### Determination of the strain along [100] under uniaxial stress at which Zn8Cd2TeSeS8 (Pm) attains a prescribed transverse strain

For Zn8Cd2TeSeS8 (Pm), the strain along [100] under uniaxial stress is sought at which the transverse strain amounts to −0.22 %, with a tolerance of 0.04 %. Calculations with PET-OMat-S in UPET 0.3.1 serve to find it. The settings open to calculation are restricted to -1.5, -0.75, +0.75 and +1.5 %.

The starting point is −0.75 %, for which 0.22 % is found. Because the current result is too high and a crystal that is stretched in one direction usually shrinks across it, the search proceeds to +1.5 %. The value found there is −0.43 %.

A straight line through the last two runs reaches the target at about +0.77 %. The nearest available setting is +0.75 %, which gives −0.22 %. Since this falls within the tolerance, the search is complete, three runs having been made.

A summary of every run described so far is provided below, with the runs listed in the order in which they were made.

| strain (%) | transverse strain (%) |
|---|---|
| −0.75 | 0.22 |
| 1.5 | −0.43 |
| 0.75 | −0.22 |